The aim is to identify, among 11 crystals that contain arsenic, one with a band gap of 1.17 eV within 0.07 eV. The candidates are calculated one after the other with r2SCAN in GPAW. The geometries had been obtained in advance by relaxation with PBEsol.

The table below lists the known mean atomic mass of each candidate.

```
candidate,mean atomic mass (u)
Ag3AsS3 (R3c),70.67
Al2GaInAsP3 (Pm),50.79
CuAgSi4As6 (Cm),61.11
AlGa2As2P (Imm2),57.87
ScAlAsP (Pmm2),44.46
B2SbAs (P-4m2),54.58
CsSr2AsCl2 (P-6m2),75.66
Al4GaAsP4 (I-4),37.65
Al2GaAs3 (Immm),58.08
Na2MnCoAs2 (P-4m2),51.62
Ga2In2SbAs3 (Cm),89.45
```

In earlier results for crystals that contain arsenic, the band gap mostly falls as the mean atomic mass rises, a higher mean atomic mass going with a smaller band gap. This trend guides the selection. A value of 1.09 eV results for Ag3AsS3, the first candidate. The value is too low. The next candidate is therefore CuAgSi4As6, whose mean atomic mass is lower, at 61.11 u, and for which 0.00 eV is obtained. For CuAgSi4As6, the result departs from the target instead of approaching it. The mean atomic mass therefore cannot be the sole guide, and the search goes on. A crystal with a lower mean atomic mass is needed because the last value is too low. The choice falls on ScAlAsP (mean atomic mass 44.46 u), which gives 1.16 eV. This crystal is therefore the one that was sought, and the search ends.